Task for CdGeSb2Te5 (P3m1): tune the biaxial strain in the (0001) plane until the volume per atom hits 30.608 Å³, within 0.050 Å³. All runs use rev-vdW-DF2 in VASP. The setup allows runs at -2, -1, 0, +1 and +2 % and at no other settings.

First run at +2 %: 30.827 Å³. The value so far is too high. Since stretching a crystal usually gives it more volume, the next run moves to 0 %, which gives 30.318 Å³. We fit a straight line to the last two runs, which hits the target near +1.1 %. The run at +1 %, closest to that, gives 30.582 Å³. That is within the tolerance. The search takes three runs in total.

All runs so far appear here in order:

| strain (%) | volume per atom (Å³) |
|---|---|
| 2 | 30.827 |
| 0 | 30.318 |
| 1 | 30.582 |